We search 10 films with (101) faces that contain oxygen for a minimum direct gap of 4.0 eV. The tolerance is 0.1 eV. Candidates are calculated one after the other with HSE06 in the unnamed code.

For each candidate, the mean nearest-neighbour distance is known from earlier calculations. The values are as follows.

| candidate | crystal structure | film | mean nearest-neighbour distance (Å) |
|---|---|---|---|
| BiVO4(101) | I4_1/a | 4.7 Å | 1.759 |
| HfO2(101) | P4_2/nmc | 14.6 Å | 2.065 |
| LaNbO4(101) | I4_1/a | 9.7 Å | 1.934 |
| SiO2(101) | P4_12_12 | 8.2 Å | 1.620 |
| CaWO4(101) | I4_1/a | 14.2 Å | 1.875 |
| TiO2(101) | I4_1/amd | 3.5 Å | 1.819 |
| YVO4(101) | I4_1/a | 9.1 Å | 1.786 |
| Sr3Al2O6(101) | I4/mmm | 7.4 Å | 2.012 |
| Ba3Lu2O6(101) | I4/mmm | 12.6 Å | 2.248 |
| BeO(101) | P4_2/mnm | 7.0 Å | 1.542 |

Among films with (101) faces that contain oxygen, those with a larger mean nearest-neighbour distance mostly have a smaller minimum direct gap, according to earlier results. The search uses this trend.

The search begins with SiO2(101), which gives 7.1 eV. Too high, so a crystal with a larger mean nearest-neighbour distance is tried: Ba3Lu2O6(101), at 2.248 Å, which gives 3.9 eV. This is the crystal sought. In total, two runs were made.